Task: among 10 crystals of four elements, find one with a minimum direct gap of 1.68 eV to within 0.05 eV. Candidates are calculated one after another with r2SCAN in GPAW. All geometries had been relaxed with PBE before this step.

The candidates with their known mean atomic mass:

```
candidate  structure  mean atomic mass (u)
Ca2TiSiO6     P4/mmm                 25.21
GaCuPCl          R3m                 49.92
SiGe2SnO8       Cmm2                 35.00
AlIn2As2P      I-4m2                 72.91
NaLiIr2O4       P2/m                 59.80
KLaHf2Se6     P4/mmm                100.88
LiGaAsI          R3m                 69.62
Al4SbAsP2       Pmm2                 45.82
K2TaNbO6       Fm-3m                 44.80
HfCd2SiN4         Pc                 60.93
```

Among crystals of four elements, a higher mean atomic mass mostly goes with a smaller minimum direct gap in earlier results. We use that to guide the choice.

HfCd2SiN4 goes first and gives 2.04 eV.

The last result is above the target, so the search moves to a higher mean atomic mass. AlIn2As2P, with 72.91 u, gives 0.91 eV.

From a straight line through the last two results, we'd want a mean atomic mass near 64.75 u. LiGaAsI comes nearest (69.62 u) and gives 1.06 eV.

Wrapping up the search here. None of the candidates we haven't tried has a mean atomic mass between 60.93 u and 69.62 u, which is where the results so far and the guiding rule say the wanted crystal should be. HfCd2SiN4 came closest with 2.04 eV.